The search covers 8 crystals of space group P2/m that contain bromine, with the goal of a minimum direct gap of 3.36 eV to within 0.10 eV. Candidates are calculated one by one with PBE+D3(BJ) as implemented in GPAW. Before the search, the mean atomic mass of all candidates is known. The values are given below.

```
candidate,mean atomic mass (u)
AgSbBr4,92
InAgI2Br2,106
GaCuBr4,75
MgZnBr4,68
CuBiI2Br2,114
CaCdBr4,79
ScAgBr4,79
LiInI2Br2,89
```

In earlier results for crystals of space group P2/m that contain bromine, those with a higher mean atomic mass mostly had a smaller minimum direct gap. The search relies on this trend when choosing candidates.

The first calculation is made for LiInI2Br2 and yields 1.67 eV. This is too low, so the next candidate should have a lower mean atomic mass: MgZnBr4, with 68 u. It gives 3.42 eV. Since this result is within the tolerance of the target value, the search among the candidates is complete.